Calculations with PBEsol, run in VASP 6.6.1, can tell us at which share of Zr replaced by Hf the mean nearest-neighbour distance of ZrSiS (P4/nmm) comes to 2.587 Å, within a tolerance of 0.001 Å. The calculations can only be carried out at a fixed set of settings, namely 0, 25, 50, 75 and 100 %.

We begin at 100 %, which gives 2.571 Å. The first run already used a setting at one end of the available range, and its result came out too low. That leaves only settings on one side to try, so the next run uses 50 %. It gives 2.576 Å. Still short of the target, we push on to 25 %. The run there yields 2.582 Å. A straight line through the last two runs reaches the target at about 4 %. The nearest available setting is 0 %, which gives 2.587 Å. The value now falls within the accepted range around the target, so the search is complete after four runs.